**Finding a crystal with a given formation energy among crystals of space group Pc**

The aim was to find, among 11 crystals of space group Pc, a crystal with a formation energy of -2.960 eV/atom within 0.100 eV/atom. Calculations used SevenNet-l3i5 in SevenNet, one candidate after another. We list below the mean nearest-neighbour distance of each candidate. The values come from earlier calculations.

| candidate | mean nearest-neighbour distance (Å) |
|---|---|
| Nb2AsP | 2.5731 |
| HfTiO4 | 1.9460 |
| HfNbO4 | 2.0806 |
| HfSnS4 | 2.5790 |
| Mg2SiGeN4 | 1.8718 |
| MgZnPI | 2.4827 |
| ZrHfO4 | 2.0829 |
| HfSiO4 | 1.7824 |
| CaLi2ZrS4 | 2.5757 |
| TiSnS4 | 2.4781 |
| ZrSnS4 | 2.5902 |

Earlier results for crystals of space group Pc show that those with a larger mean nearest-neighbour distance mostly have a higher formation energy. We used this to guide the choice.

Mg2SiGeN4 was calculated first. It gives -0.906 eV/atom. The result exceeds the target. HfSiO4, with its smaller mean nearest-neighbour distance of 1.7824 Å, gives -3.015 eV/atom. It is therefore the crystal we were looking for. The search took two runs.